The aim is the biaxial strain in the (001) plane at which La2Ti2O7 (Fd-3m) has a density of 5.479 g/cm³, within 0.009 g/cm³. Runs with PBE in VASP 6.6.1 are used to find it. The available settings are limited to 0, +1, +2 and +3 %.

The first run, at 0 %, gives 5.600 g/cm³. So far the value was too high. The next setting, +1 %, lies on the side indicated by the fact that stretching a crystal usually lowers its density. Its result was 5.536 g/cm³.

By a straight line through the two latest values, the target lies at about +1.9 %. At +2 %, the nearest setting, the result is 5.473 g/cm³. This is within the tolerance. The search ends after three runs.